Which of 11 crystals that contain silicon has a minimum direct gap of 5.864 eV, within 0.200 eV? The minimum direct gap is calculated for one candidate at a time with PBE in VASP 6.6.1. From earlier calculations, the candidates have the following mean nearest-neighbour distances.

```json
[
  {"candidate": "SiCO4", "structure": "P2_1", "mean nearest-neighbour distance (Å)": 1.459},
  {"candidate": "MgAu2SiS4", "structure": "Pmn2_1", "mean nearest-neighbour distance (Å)": 2.241},
  {"candidate": "TiSi3O8", "structure": "C2/m", "mean nearest-neighbour distance (Å)": 1.799},
  {"candidate": "Zr2TiSiO8", "structure": "Cmm2", "mean nearest-neighbour distance (Å)": 1.911},
  {"candidate": "Sr2SiN2Cl2", "structure": "C2/m", "mean nearest-neighbour distance (Å)": 2.280},
  {"candidate": "SnSiO4", "structure": "I4_1md", "mean nearest-neighbour distance (Å)": 1.823},
  {"candidate": "TiSiSe4", "structure": "P2", "mean nearest-neighbour distance (Å)": 2.320},
  {"candidate": "Si4Ge5Sn", "structure": "Imm2", "mean nearest-neighbour distance (Å)": 2.442},
  {"candidate": "Hf3Si3N8", "structure": "Imm2", "mean nearest-neighbour distance (Å)": 1.810},
  {"candidate": "Si3N4", "structure": "P31c", "mean nearest-neighbour distance (Å)": 1.739},
  {"candidate": "Sr6SiGeO2", "structure": "Pmma", "mean nearest-neighbour distance (Å)": 2.688}
]
```

Earlier results for crystals that contain silicon show that those with a larger mean nearest-neighbour distance mostly have a smaller minimum direct gap, which guides the choice of candidates.

The first candidate, TiSi3O8, gives a minimum direct gap of 1.728 eV.

To raise the result, SiCO4, with a smaller mean nearest-neighbour distance of 1.459 Å, is calculated next: 5.822 eV.

This meets the target of 5.864 eV within the tolerance, so the crystal is the one looked for.